The formation energy was to come to -2.6435 eV/atom, within 0.1000 eV/atom, for one of 12 crystals of space group P2_1. The candidates were calculated singly with PBEsol in Quantum ESPRESSO 7.5. The table below lists the mean nearest-neighbour distance of each candidate, taken from earlier calculations.

```json
[
  {"candidate": "Ni2SiGe", "mean nearest-neighbour distance (Å)": 2.3604},
  {"candidate": "YAlInN3", "mean nearest-neighbour distance (Å)": 1.9972},
  {"candidate": "Ni4Si3Ge", "mean nearest-neighbour distance (Å)": 2.2778},
  {"candidate": "Cu4SeSO2", "mean nearest-neighbour distance (Å)": 2.0432},
  {"candidate": "ScTaO4", "mean nearest-neighbour distance (Å)": 2.0115},
  {"candidate": "Mg2SiGeN4", "mean nearest-neighbour distance (Å)": 1.8536},
  {"candidate": "WMoO6", "mean nearest-neighbour distance (Å)": 1.7841},
  {"candidate": "Cr2GaAs", "mean nearest-neighbour distance (Å)": 2.3820},
  {"candidate": "AlPO4", "mean nearest-neighbour distance (Å)": 1.5659},
  {"candidate": "NiPdSi2", "mean nearest-neighbour distance (Å)": 2.3990},
  {"candidate": "Mg2SiSnN4", "mean nearest-neighbour distance (Å)": 1.9029},
  {"candidate": "SiP2C", "mean nearest-neighbour distance (Å)": 1.8662}
]
```

For crystals of space group P2_1, a larger mean nearest-neighbour distance had mostly gone with a higher formation energy in earlier results, and this was used to decide which candidate to try. Cu4SeSO2 came first and gave a formation energy of -0.3167 eV/atom. The value was above the target. A smaller mean nearest-neighbour distance was needed, and AlPO4, at 1.5659 Å, gave -2.6974 eV/atom. This was the crystal that was sought, and the search stopped after two runs.